## Screening of crystals that contain nickel for mean nearest-neighbour distance

Which of 8 crystals that contain nickel has a mean nearest-neighbour distance of 2.54 Å, within 0.01 Å? The mean nearest-neighbour distance is calculated for one candidate at a time with r2SCAN in the unnamed code.

The candidates, with their known mean atomic mass:

```json
[
  {"candidate": "Ni2BC (P-1)", "mean atomic mass (u)": 35},
  {"candidate": "Al3CoNiCu (Amm2)", "mean atomic mass (u)": 44},
  {"candidate": "Fe7Ni (Fm-3m)", "mean atomic mass (u)": 56},
  {"candidate": "InNi2Ag (F-43m)", "mean atomic mass (u)": 85},
  {"candidate": "NiW (CsCl type)", "mean atomic mass (u)": 121},
  {"candidate": "AlNi2Mo (Heusler)", "mean atomic mass (u)": 60},
  {"candidate": "NiMoP2 (P6_3/mmc)", "mean atomic mass (u)": 54},
  {"candidate": "AlNi2Cu (P4/mmm)", "mean atomic mass (u)": 52}
]
```

For crystals that contain nickel, earlier results indicate that the mean nearest-neighbour distance mostly rises with the mean atomic mass: a higher mean atomic mass usually means a larger mean nearest-neighbour distance. This informs the selection.

The first calculation, of NiMoP2, yields 2.34 Å.

To raise the result, InNi2Ag, with a higher mean atomic mass of 85 u, is calculated next: 2.66 Å.

To lower the result, AlNi2Mo, with a lower mean atomic mass of 60 u, is calculated next: 2.54 Å.

It is thus the crystal sought, found after three runs.